## Which strain along [0001] under uniaxial stress brings MgAl2GeC (P3m1) to the set density

Target: a density of 3.57 g/cm³ for MgAl2GeC (P3m1), within 0.01 g/cm³, to be reached by adjusting the strain along [0001] under uniaxial stress. Runs use LDA in CP2K. Runs are possible only at -2.4, -1.2, 0, +1.2 and +2.4 %.

The first run, at 0 %, gives 3.61 g/cm³.

Stretching a crystal usually lowers its density. With the current value too high, that points to +1.2 %, which gives 3.59 g/cm³.

By a straight line through the last two points, the target lies at about +2.4 %. The run at +2.4 %, the closest setting available, gives 3.57 g/cm³.

Close enough to 3.57 g/cm³, and the search stops here.